The target is a band gap of 0.55 eV, with a tolerance of 0.06 eV, and the candidates are 10 crystals that contain gallium. Their band gap is calculated individually with WC in Quantum ESPRESSO 7.5. The crystal structures had previously been relaxed with r2SCAN.

The table below gives the known mean atomic mass of every candidate.

| candidate | mean atomic mass (u) |
|---|---|
| Sc3Al3Ga2N8 (Cm) | 29.21 |
| Y2GaInO6 (R3) | 45.83 |
| Al3GaBiAs3 (R3m) | 73.05 |
| AlGaIn2Sb4 (R3m) | 101.67 |
| GaIn5Sb6 (P-4m2) | 114.53 |
| GaIn4As5 (I-4) | 90.36 |
| Ga5As4P (Cm) | 67.93 |
| Sc3Al3Ga2As8 (Cmm2) | 59.66 |
| Al3GaAs3P (R3m) | 50.80 |
| GaIn3Te2S2 (F222) | 91.69 |

For crystals that contain gallium, previous calculations indicate that the band gap is mostly smaller where the mean atomic mass is higher. The candidates are selected on this basis.

Starting with GaIn5Sb6, one obtains 0.00 eV.

The result falls short of the target. The next candidate is therefore AlGaIn2Sb4, whose mean atomic mass is lower at 101.67 u. Its result is 0.00 eV.

Being below the target, the result points to a crystal with a lower mean atomic mass. For GaIn4As5, with 90.36 u, the calculation gives 0.00 eV.

Too low a result calls for a lower mean atomic mass. The candidate Al3GaBiAs3, at 73.05 u, gives 0.00 eV.

Since the value is too low, the search moves to a lower mean atomic mass and takes Sc3Al3Ga2As8 (59.66 u), which yields 0.56 eV.

The crystal sought has thereby been found, after five runs in total.